Matching a set formation energy among crystals that contain gallium

Target: a formation energy of −1.0103 eV/atom, within 0.0800 eV/atom, among 8 crystals that contain gallium. Candidates are run one by one with PBE in SIESTA 5.4.2. The table lists the volume per atom of every candidate, taken from earlier calculations.

| candidate | volume per atom (Å³) |
|---|---|
| GaAuS2 (C2/m) | 18.64 |
| MgZn4GaOs2 (R-3m) | 14.56 |
| Li3AlGaInO6 (Cm) | 9.83 |
| Mg3ScGaO6 (R3m) | 12.00 |
| GaAlN2 (Pmc2_1) | 11.28 |
| Ga2PN (P3m1) | 16.43 |
| Ga3In3SbAs5 (Pm) | 28.24 |
| TiGaAgRu (I-4m2) | 15.47 |

The choice is guided by earlier results for crystals that contain gallium: where the volume per atom is larger, the formation energy is mostly higher as well.

The search starts with Li3AlGaInO6, which gives −2.1308 eV/atom. Too low, so next is Ga2PN, with its larger volume per atom (16.43 Å³). It comes out at −0.2597 eV/atom. A linear estimate gives a volume per atom of about 13.78 Å³. The closest remaining candidate is MgZn4GaOs2, at 14.56 Å³, with 0.1351 eV/atom. This runs against the rule of thumb: MgZn4GaOs2 lands further from the target. Volume per atom is not the only factor. Since the value is too high, we choose GaAlN2, with a smaller volume per atom of 11.28 Å³, and obtain −1.0631 eV/atom. This is the crystal that was sought, and the search ends.